**Screening crystals of four elements by maximum zone-centre phonon frequency without LO shift**

The goal here is to find, among 9 crystals of four elements, a crystal with a maximum zone-centre phonon frequency without LO shift of 604 cm⁻¹, within 20 cm⁻¹. Each candidate is calculated separately with PBEsol in Quantum ESPRESSO. From earlier calculations, the candidates have the following values of bulk modulus.

| candidate | structure | bulk modulus (GPa) |
|---|---|---|
| ScAl2GaN4 | I-4 | 181.02 |
| Sc2AlInN4 | R3m | 212.88 |
| Sr2ScTaO6 | P4/mmm | 166.66 |
| YScInN3 | I4mm | 177.82 |
| CaCu2SnSe4 | I-42m | 54.95 |
| AlB2SbP2 | I-4m2 | 110.87 |
| Al2GaAs2N | I-4m2 | 94.69 |
| MgCd2AsP | P3m1 | 63.13 |
| YAlIn2N4 | Pm | 139.05 |

Earlier results for crystals of four elements show that those with a higher bulk modulus mostly have a higher maximum zone-centre phonon frequency without LO shift. We use this to guide the choice of the next candidate. First, we calculate Al2GaAs2N. The result is 460 cm⁻¹. Since the result is below the target, we look for a higher bulk modulus. YAlIn2N4, at 139.05 GPa, gives 657 cm⁻¹. The linear estimate from the last two results is a bulk modulus of about 127.12 GPa. The closest remaining candidate is AlB2SbP2, with 110.87 GPa, and it yields 655 cm⁻¹. After three runs, the search ends without a match. From the results so far and the rule that guided the search, the crystal we are looking for should have a bulk modulus between 94.69 GPa and 110.87 GPa. However, none of the untried candidates falls in that range. The closest result was that of AlB2SbP2, at 655 cm⁻¹.